The following runs, performed with LDA in SIESTA, seek the biaxial strain in the (110) plane that brings the volume per atom of AlRu (CsCl type) to 13.200 Å³, with a tolerance of 0.020 Å³. Calculations are available only at the following settings: -1.5, -0.75, 0, +0.75 and +1.5 %.

A first calculation at 0 % returns 12.951 Å³. So far the result is too low. It is known that stretching a crystal usually gives it more volume. The search therefore moves to +1.5 %, which yields 13.201 Å³.

This lies within the tolerance around the target of 13.200 Å³, and the search ends after two runs. An interpolation between the calculated points places the exact value of 13.200 Å³ at roughly +1.494 %.